Which of the crystals that contain tungsten meets the volume per atom target

The question is which of 10 crystals that contain tungsten reaches a volume per atom of 15.6 Å³, within 0.2 Å³. Candidates are calculated one after another using PET-OMat-S in UPET 0.3.1.

The table gives the mean atomic mass of each candidate, known in advance.

| candidate | mean atomic mass (u) |
|---|---|
| TiPtRuW (P4mm) | 132.0 |
| VW2N3 (P-6) | 76.8 |
| WSO6 (P4mm) | 39.0 |
| TaWSi4 (Cmmm) | 79.5 |
| TaWC2 (P4/mmm) | 97.2 |
| GaCuW2O8 (C2/c) | 52.4 |
| CrW7 (C2/m) | 167.4 |
| Au5W3 (Im-3m) | 192.0 |
| FeW3 (R-3m) | 151.8 |
| VWN2 (Imm2) | 65.7 |

Guide for the choice: in earlier results for crystals that contain tungsten, mean atomic mass and volume per atom mostly rise together, a higher mean atomic mass with a larger volume per atom.

1. The first candidate is VW2N3. Its volume per atom comes out as 10.5 Å³.
2. Since the value is too low, CrW7 is tried next for its higher mean atomic mass of 167.4 u. It gives 15.7 Å³.

This is the crystal sought, and the search ends.